### Finding the strain along [0001] under uniaxial stress that gives Ti3AlC2 (P6_3/mmc) a desired volume per atom

Calculations with PBEsol in GPAW are used to determine the strain along [0001] under uniaxial stress at which Ti3AlC2 (P6_3/mmc) reaches a volume per atom of 12.454 Å³, allowing a deviation of 0.020 Å³. Calculations are available only at -1.5, 0, +1.5 and +3 %, so the answer can be given only in terms of these settings.

The search begins at +1.5 %, where the calculation yields 12.576 Å³. It is established that stretching a crystal usually gives it more volume. As the value found up to this point is too high, the search continued at 0 %, where the calculation gave 12.448 Å³. Since this agrees with the target of 12.454 Å³ within the tolerance, no further runs are needed.